Among 12 crystals with the rock-salt structure, the search is for a crystal with an elastic constant C11 of 189.31 GPa, within 9.00 GPa, and the candidates are taken one by one and calculated with PBEsol using VASP. Previous calculations supply the volume per atom of all candidates considered here, which are listed in the following table.

```
candidate  volume per atom (Å³)
SrSe                       29.8
ThN                        16.8
MgSe                       20.2
BaSe                       35.6
CaO                        13.6
YAs                        23.8
PtS                        15.4
SrTe                       36.2
NiS                        12.6
CaSe                       25.4
EuSe                       26.5
SmS                        23.0
```

Earlier results for crystals with the rock-salt structure show that those with a larger volume per atom mostly have a lower elastic constant C11, and this trend guides the choice of candidates.

The search opens with CaO, for which the elastic constant C11 comes to 230.00 GPa.

The result lies above the target, so the next candidate should have a larger volume per atom. This is ThN, whose volume per atom is 16.8 Å³, and it yields 367.11 GPa.

The result for ThN moved away from the target, contrary to the rule of thumb, which shows that the volume per atom is not all that counts. The search nevertheless continues. Because the value exceeds the target, BaSe is tried next, since its volume per atom of 35.6 Å³ is larger. It returns 93.54 GPa.

The last two results, joined by a straight line, point to a volume per atom of about 29.0 Å³. The search therefore continues with SrSe, whose volume per atom of 29.8 Å³ is the closest among those left, and obtains 106.93 GPa.

This falls short of the target, and the search therefore turns to a crystal with a smaller volume per atom, namely SmS (23.0 Å³). Its result is 184.20 GPa.

This crystal is therefore the one that was sought, and the search ends here.